## Density of states near the Fermi level as a selection criterion for films that contain rhenium

Among 12 films that contain rhenium, which one has a density of states near the Fermi level of 0.32 states/eV per atom, to within 0.02 states/eV per atom? Candidates are calculated one after the other with PBEsol in GPAW 26.7.0.

The table below lists the previously calculated mean nearest-neighbour distance for each of the candidates.

| candidate | crystal structure | film | mean nearest-neighbour distance (Å) |
|---|---|---|---|
| ReTe2(001) | – | 13 Å, Te at the surface | 2.62 |
| ReW4(0001) | R-3m | 9.1 Å | 2.57 |
| TaReW(001) | – | 14 Å, Re at the surface | 2.66 |
| Re2Te3Se(001) | – | 13 Å, Se at the surface | 2.56 |
| Re2W5(110) | C2/m | 12.9 Å | 2.64 |
| ReB2(10-10) | P6_3/mmc | 7.5 Å | 1.90 |
| ReW3(010) | Immm | 8.9 Å | 2.66 |
| Re2SiGe(100) | P2_1 | 9.6 Å | 2.46 |
| VReW(001) | – | 13 Å, Re at the surface | 2.54 |
| NbReGe4(100) | C2/m | 12.4 Å | 2.63 |
| ReMoTe2S2(110) | Imm2 | 5.0 Å | 2.45 |
| ReW2Mo4(0001) | – | 13 Å, Re at the surface | 2.60 |

Among films that contain rhenium, a larger mean nearest-neighbour distance has mostly been found together with a higher density of states near the Fermi level in earlier results, and the search is directed accordingly. Starting with ReMoTe2S2(110), the result obtained is 0.47 states/eV per atom. As the result is too high, a candidate with a smaller mean nearest-neighbour distance is taken next. For ReB2(10-10) (1.90 Å), the calculation gives 0.31 states/eV per atom. With this result the search is complete after two runs. The crystal matches 0.32 states/eV per atom within the tolerance.